We seek the biaxial strain in the (001) plane for which the calculated band gap of VAsO5 (P-1) equals 1.29 eV within 0.01 eV. All runs use LDA in VASP. The structures used here come from an earlier relaxation with PBE+D3(BJ). Only the settings 0, +1, +2 and +3 % can be computed.

The first run, at 0 %, gives 1.32 eV.

An extreme setting was used first, and the value it produced is above the target. Because no setting lies further out, the search proceeds inward to +1 %, which gives 1.29 eV. Since this value is within the tolerance, no further run is needed. In total, the search took two runs.